This section searches 11 crystals of space group R3m for one whose shear modulus is 17 GPa, within 1 GPa. Each candidate is calculated in turn with Stillinger-Weber in LAMMPS 22 Jul 2025.

Earlier calculations give the following volume per atom for each of the candidates.

| candidate | volume per atom (Å³) |
|---|---|
| Zn4CdS5 | 20.72 |
| Cd4Hg4Te3Se4S | 29.72 |
| Hg2SeS | 26.57 |
| Zn8Hg2Te4SeS5 | 24.32 |
| ZnHgS2 | 22.31 |
| Zn2CdHgS4 | 22.23 |
| Zn2Hg3Te4Se | 30.15 |
| Zn5Te4Se | 27.19 |
| ZnCd3SeS3 | 24.26 |
| Cd2Hg5S7 | 25.05 |
| Zn5Te2Se2S | 24.58 |

Since earlier results for crystals of space group R3m show that those with a larger volume per atom mostly have a lower shear modulus, the volume per atom of each candidate offered a guide to where its shear modulus would lie. The first result is that of Hg2SeS: 21 GPa. The result lies above the target. The next candidate therefore has a larger volume per atom: Cd4Hg4Te3Se4S, at 29.72 Å³, which gives 21 GPa. This is above the target, and Zn2Hg3Te4Se is chosen next for its larger volume per atom of 30.15 Å³. It yields 17 GPa. The search ends here, as this crystal is the one that was looked for.